Screening crystals that contain yttrium for a given elastic constant C12

Using PBEsol in VASP, the elastic constant C12 is calculated for candidates from a set of 11 crystals that contain yttrium, one after another, until one reaches 25 GPa within 3 GPa.

Values of the volume per atom for the candidates are known from earlier calculations and are collected below.

```
candidate,volume per atom (Å³)
YCl3 (ReO3 type),35.50
YAlN2 (P-4m2),13.86
RbYF4 (R-3m),16.69
Y6AlGaC2 (Fm-3m),22.42
Y2Sc5GaN8 (P4/mmm),11.86
YAuSn (half-Heusler),24.36
YZnPt (I4mm),18.60
YAs (rock salt),23.78
YNbSN2 (P-6m2),14.53
YAu2Sn (Heusler),20.76
LuYZnOs (F-43m),19.39
```

For crystals that contain yttrium, earlier results show a general trend: where the volume per atom is larger, the elastic constant C12 is mostly lower. This trend guides the choice. The first candidate is Y6AlGaC2, whose elastic constant C12 comes out as 33 GPa. The result lies above the target, so the search turns to YAs, whose volume per atom of 23.78 Å³ is larger. Its calculated value is 24 GPa. That result is within the tolerance, so this is the crystal that was sought.